# Screening of films that contain hafnium for a specified ionisation energy

To find which of 10 films that contain hafnium reaches an ionisation energy of 5.108 eV to within 0.100 eV, candidates were calculated in turn using PBEsol as implemented in CP2K. All calculations start from geometries that had been relaxed with r2SCAN.

Values of the band gap from earlier calculations are available for all candidates and are given in the table.

```
candidate         crystal structure    film  band gap (eV)
MgHfIn2O6(11-20)              P-3m1   5.2 Å            1.7
ZrHf3O8(100)                   Cmmm  10.3 Å            2.7
HfTe2(001)                    Fd-3m   5.6 Å            0.5
ZrHfO4(010)                      Pc  10.5 Å            4.0
HfSi2C3(110)                 Cmc2_1  14.9 Å            0.4
Hf2N2O(100)                    C2/m  11.1 Å            1.8
HfMoN2O2(001)                  C2/m  13.0 Å            1.2
HfSiC2(11-20)                   R3m   9.9 Å            0.8
HfO2(001)                    rutile   8.0 Å            3.3
MgHf2O5(001)                   Cmcm  10.4 Å            3.7
```

Among films that contain hafnium, a larger band gap has in earlier results mostly gone with a higher ionisation energy, which served as a guide in choosing the next candidate.

For MgHf2O5(001), the first crystal calculated, the ionisation energy is 5.441 eV. Too high a value calls for a smaller band gap, so HfO2(001), with 3.3 eV, follows and gives 5.226 eV. From the last two results, a linear estimate points to a band gap of about 3.1 eV. Among the crystals not yet calculated, ZrHf3O8(100) lies nearest, at 2.7 eV, and gives 7.066 eV. The value for ZrHf3O8(100) departs from the expected trend, and the band gap is therefore not all that counts. Since the value exceeds the target, the next candidate is HfTe2(001), whose band gap is smaller at 0.5 eV. Its result is 5.096 eV. Its result meets the target of 5.108 eV within the tolerance, which identifies it as the crystal sought.